For ZnSiN2 (R-3m), the biaxial strain in the (0001) plane is sought at which the band gap equals 2.098 eV within 0.020 eV. All runs use PBEsol in Quantum ESPRESSO. Runs exist for -1.6, -0.8, 0, +0.8 and +1.6 % only.

The first run, at 0 %, gives 2.251 eV. This is too high. A single run does not show which way to go, so a second run is made at +1.6 %. It gives 2.028 eV. Drawing a straight line through the two latest results puts the target near +1.10 %. At +0.8 %, the nearest setting, the result is 2.141 eV. Settings +0.8 % and +1.6 % sit next to each other, and their results enclose 2.098 eV without either falling within the tolerance. Closest is +0.8 %, giving 2.141 eV. A linear estimate puts the target at about +1.10 %.